## Choosing the biaxial strain in the (001) plane for a desired minimum direct gap in Ba2HfTiO6 (P4/mmm)

This section determines the biaxial strain in the (001) plane for which Ba2HfTiO6 (P4/mmm) attains a minimum direct gap of 1.94 eV, to within 0.01 eV, using PBE calculations in Quantum ESPRESSO. The crystal structures used here had been relaxed beforehand with PBEsol. Runs can be carried out only at 0, +1, +2 and +3 %, so the answer has to be found among these settings.

At 0 %, the first run gives a value of 2.03 eV.
With the first run at an extreme setting and its value too high, all remaining choices lay on one side. Of these, +1 % was taken next. Its result was 2.01 eV.
Since the target has not yet been reached but the direction is correct, the next calculation goes further, to +2 %, and gives 1.97 eV.
By a linear estimate from the two most recent runs, the target lies at about +2.8 %. The calculation at the nearest available setting, +3 %, gives 1.94 eV.
This result lies close enough to the target, so no further runs are needed.